# Formation energy across crystals of four elements: search for a target value

Using SIESTA with PBEsol, candidates from 13 crystals of four elements are calculated one by one until one has a formation energy of −1.88 eV/atom within 0.09 eV/atom. Earlier calculations give the volume per atom of each candidate:

```
candidate           volume per atom (Å³)
Zn4TeSeS2 (P-4m2)                 22.550
BaSrMo2O6 (P4/mmm)                12.647
Rb2PbClF6 (Fm-3m)                 21.300
SiGe2SnO8 (P2)                     9.676
Cd2Hg3Te2Se3 (R3m)                31.195
RbKPtI6 (F-43m)                   36.342
NaGaSnS4 (I-4)                    25.487
MnInCdCu (P4mm)                   16.328
GaIn4As2P3 (I-4m2)                25.765
TaSnTe2S2 (Imm2)                  28.491
Mg6TeSe4S (P3m1)                  27.220
SrCaMn2O5 (Pmmm)                  11.850
Zr2VCN2 (Immm)                    11.101
```

For crystals of four elements, a larger volume per atom has mostly gone with a higher formation energy in earlier results. The choice is guided by that. For NaGaSnS4, the first candidate, the formation energy is −0.74 eV/atom. Too high. Turning to a smaller volume per atom, the next candidate is MnInCdCu (16.328 Å³), which gives 0.17 eV/atom. Contrary to the rule of thumb, MnInCdCu takes the result away from the target, showing that volume per atom is not the whole story. Searching continues. With the value too high, SiGe2SnO8 is tried next for its smaller volume per atom of 9.676 Å³. Result: −1.88 eV/atom. The search ends here, after three runs: this crystal meets the target, −1.88 eV/atom.